**Screening of sheets that contain tellurium by in-plane Young's modulus**

Which of 9 sheets that contain tellurium has an in-plane Young's modulus of 98.90 N/m, within 2.00 N/m? The in-plane Young's modulus is calculated with PET-OMat-S in UPET 0.3.1, one candidate at a time.

Values of mean nearest-neighbour distance for the candidates are known from earlier calculations and are given in the following table.

```
candidate	mean nearest-neighbour distance (Å)
W2TeSe3	2.5812
TiW2Te3Se3	2.6230
HfTiTe4	2.8189
MoTe2	2.7340
GeBi2Te4	3.0437
VTe2	2.7045
HfTeSe	2.7521
GaInTe3	2.7503
GeBTe	2.1628
```

The selection was guided by earlier results for sheets that contain tellurium, according to which those with a larger mean nearest-neighbour distance mostly have a lower in-plane Young's modulus.

The first candidate is TiW2Te3Se3. Its in-plane Young's modulus comes out as 60.54 N/m.

Too low. Next is GeBTe, whose mean nearest-neighbour distance is smaller (2.1628 Å). Result: 99.75 N/m.

This matches the target within the tolerance, and the search ends with this crystal.